We looked for a crystal among 11 crystals that contain sulfur whose band gap is 1.866 eV, within 0.050 eV, calculating one candidate at a time using HSE06 in PySCF. Be aware that the structures were not relaxed with the same method. The relaxation was done earlier with r2SCAN. We already know the mean atomic mass for all candidates, as shown below.

| candidate | mean atomic mass (u) |
|---|---|
| Sn3PbS4 (Pm-3m) | 86.45 |
| Ag3SBr (R3) | 87.11 |
| InAgS2 (P-4m2) | 71.70 |
| TiSnS4 (I-4) | 49.14 |
| ZnHgS2 (P6_3mc) | 82.52 |
| Cd4Te2SeS (Pm) | 101.98 |
| CdS (wurtzite) | 72.23 |
| ZnCu2GeS4 (I-42m) | 49.17 |
| Pb2SeS (P3m1) | 131.36 |
| BaTiS3 (P3m1) | 56.28 |
| Cd2Pb2TeSeS2 (Amm2) | 113.74 |

Among crystals that contain sulfur, a higher mean atomic mass has mostly gone with a smaller band gap in earlier results, and the search uses this.

A first calculation for Cd4Te2SeS yields a band gap of 0.706 eV.

That is too low, so a crystal with a lower mean atomic mass comes next: TiSnS4, with a mean atomic mass of 49.14 u. It gives 1.911 eV.

This crystal meets the target of 1.866 eV and is the one we wanted. The search took two runs.